## Selecting from crystals that contain lead by volume per atom

We look among 13 crystals that contain lead for one whose volume per atom equals 16.785 Å³ to within 0.900 Å³. Each candidate in turn receives a PBEsol calculation in VASP.

For every candidate the mean atomic mass is already known. The table gives it.

| candidate | mean atomic mass (u) |
|---|---|
| TiCo2PbO6 (R3) | 46.9 |
| AlPb3 (Cu3Au type) | 162.1 |
| CaPbC2O6 (R-3) | 36.7 |
| HgPb2Se3 (Immm) | 142.0 |
| SrZr2PbO6 (Cmmm) | 57.3 |
| Pb5TeS4 (I-4m2) | 129.2 |
| MgCdPb2Sb4 (I-4) | 129.8 |
| FeSiPb (Ima2) | 97.0 |
| CsRbSn2Pb2O7 (P3) | 75.6 |
| ZnPbTe2 (I4/mcm) | 131.9 |
| CdFeCoPb (P4mm) | 108.6 |
| Zn2SnPbSb2As2 (C2) | 106.3 |
| MnCo3Ge3Pb (R3) | 82.1 |

For crystals that contain lead, previous results indicate that mean atomic mass and volume per atom mostly rise together, so that a higher mean atomic mass points to a larger volume per atom. This serves as a guide in the search.

A first calculation, for HgPb2Se3, returns 26.556 Å³. The value lies above the target. We therefore choose FeSiPb, with a lower mean atomic mass of 97.0 u, and obtain 16.314 Å³. This crystal matches the target 16.785 Å³ and ends the search after two runs.